The question is which of 8 crystals of space group I4/mmm has a Young's modulus of 300.3 GPa, within 10.0 GPa. We calculate the Young's modulus one candidate at a time, with MACE-MPA-0 in MACE 0.3.16. The following table lists the volume per atom for each candidate, taken from earlier calculations.

```
candidate,volume per atom (Å³)
Hf2VN3,10.96
Zr2WC3,12.08
Cs2Rb2Br2O,41.50
Rb2K2Br2O,34.44
TaAs2,16.98
Ga2InC2,13.74
Ca8Sb4H2O,24.40
InAu2,19.98
```

For crystals of space group I4/mmm, earlier results suggest that where the volume per atom is larger, the Young's modulus is mostly lower. That points us toward the next candidate.

The search begins with Cs2Rb2Br2O, whose Young's modulus turns out to be 15.4 GPa.

Since the value is too low, we pick a candidate with a smaller volume per atom. That is InAu2, at 19.98 Å³, which yields 45.4 GPa.

That is too low, so we turn to a crystal with a smaller volume per atom: Hf2VN3, whose volume per atom is 10.96 Å³. It gives 304.7 GPa.

This crystal satisfies the requirement, and we can stop after three runs.